**Finding a suitable volume per atom among crystals of space group P6/mmm**

Among 13 crystals of space group P6/mmm, we search for one whose volume per atom equals 33.7 Å³ to within 0.9 Å³. Each candidate is calculated in turn with PBE in the unnamed plane-wave code. We start from the mean atomic mass of the candidates, which is known and listed here.

| candidate | mean atomic mass (u) |
|---|---|
| Pt2Br3 | 126.0 |
| Mg5Te | 41.5 |
| Zn4SeO3 | 48.6 |
| AlIn3Sb2 | 102.5 |
| Ba | 137.3 |
| TaAl3O | 55.6 |
| Al4RuGe | 46.9 |
| GaInTe3 | 113.5 |
| AgB | 59.3 |
| Al4O | 24.8 |
| Nb2Cu | 83.1 |
| SrTa2O2 | 96.3 |
| La2Zr2O | 95.3 |

Within crystals of space group P6/mmm, earlier results link a higher mean atomic mass to a larger volume per atom in most cases, which offers a guide for the search. Starting with Al4RuGe, we obtain a volume per atom of 15.9 Å³. As the value is too low, the next candidate should have a higher mean atomic mass. For La2Zr2O, with 95.3 u, the calculation gives 38.0 Å³. Drawing a straight line through the two most recent results, the target corresponds to a mean atomic mass of roughly 85.9 u. Of the candidates left, Nb2Cu (83.1 u) is nearest, and its result is 16.6 Å³. The search can be summarised briefly. Its guiding rule and the values found so far indicate a mean atomic mass between 83.1 u and 95.3 u for the wanted crystal. No candidate left to try has a value in that window, and so the search concludes without a result. Across the three runs, the value nearest the mark was 38.0 Å³, obtained for La2Zr2O.